Problem: at which biaxial strain in the (001) plane does the volume per atom of TiO2 (P4_2/mnm) reach 10.760 Å³, within 0.010 Å³? We answer this with MACE-MPA-0 calculations in MACE. Calculations are available only at the following settings: -0.5, 0, +0.5 and +1 %.

A first calculation at -0.5 % returns 10.607 Å³. The value so far is too low. Because stretching a crystal usually gives it more volume, the next setting should lie on the side this indicates, so we try 0 %. It gives 10.680 Å³. A straight line through the last two runs reaches the target at about +0.55 %. The nearest available setting is +0.5 %, which gives 10.753 Å³. Here the result meets the target within the tolerance, and the search is complete after three runs.